### Searching crystals that contain hafnium for a target formation energy

We look for a crystal among 9 crystals that contain hafnium whose formation energy is -1.162 eV/atom, to within 0.100 eV/atom. Candidates are calculated one by one with SevenNet-0 in SevenNet.

The following table lists the known mean atomic mass of each candidate.

```
candidate           mean atomic mass (u)
Zr4HfSe10 (I4/m)                      89
Zr3Hf (P-6m2)                        113
MgHfN2 (P3m1)                         58
Sr2HfTiO6 (I4/m)                      50
HfSn3O8 (P-42m)                       55
Hf2TiP2O (I4/mmm)                     80
HfRu (CsCl type)                     140
ZrHf2TiN4 (R3m)                       69
BaSrHf2O6 (P4/mmm)                    68
```

The choice is guided by what earlier results show for crystals that contain hafnium: where the mean atomic mass is higher, the formation energy is mostly higher as well. The search begins with HfSn3O8, and the result is -2.037 eV/atom. Too low. Moving to a higher mean atomic mass, the search takes Hf2TiP2O, at 80 u, which returns -1.536 eV/atom. The last two results, joined by a straight line, suggest a mean atomic mass of about 99 u. Among those left, Zr4HfSe10 (89 u) is closest. The result is -1.176 eV/atom. The search therefore ends with this crystal.